Target: a minimum direct gap of 1.09 eV, within 0.07 eV. Candidates: 14 films that contain nitrogen. Method: PBE in Quantum ESPRESSO, one candidate per run.

For each candidate, the mean nearest-neighbour distance from earlier calculations is as follows:

```
candidate,crystal structure,film,mean nearest-neighbour distance (Å)
ScIn2N3(100),Cmc2_1,10.7 Å,2.10
YSc2InN4(100),I-4m2,7.0 Å,2.24
Sc2Al5N7(11-20),–,"11 Å, Sc at the surface",1.92
Sc2AlN3(10-10),P-3m1,5.4 Å,1.94
CaCN2(11-20),R-3m,5.6 Å,1.51
Ga3As2N(100),Imm2,7.6 Å,2.11
Sc3AlN4(11-20),R-3m,6.3 Å,2.01
ScInN2(11-20),R-3m,9.9 Å,2.17
Ga3AsPN(11-20),P3m1,7.5 Å,2.16
In3AsPN(11-20),P3m1,8.1 Å,2.36
InN(110),zinc blende,12.5 Å,2.15
ScN(11-20),P6_3/mmc,5.5 Å,2.07
YSc2In2N5(110),I4mm,7.0 Å,2.25
Si15P2N18(0001),–,"7 Å, P at the surface",1.72
```

Among films that contain nitrogen, earlier results link a larger mean nearest-neighbour distance to a smaller minimum direct gap in most cases. The search uses this. For CaCN2(11-20), the first candidate, the minimum direct gap comes out as 2.72 eV. Too high, so the search moves to a larger mean nearest-neighbour distance and takes Sc3AlN4(11-20) (2.01 Å), which yields 1.53 eV. A straight line through the last two results puts the target at a mean nearest-neighbour distance of about 2.19 Å. Of the remaining candidates, ScInN2(11-20) comes nearest, at 2.17 Å, and gives 0.41 eV. By a linear estimate from the last two results, the target lies near a mean nearest-neighbour distance of 2.07 Å. The closest candidate left is ScN(11-20) (2.07 Å), which yields 1.06 eV. With this result, the crystal sought is found after four runs.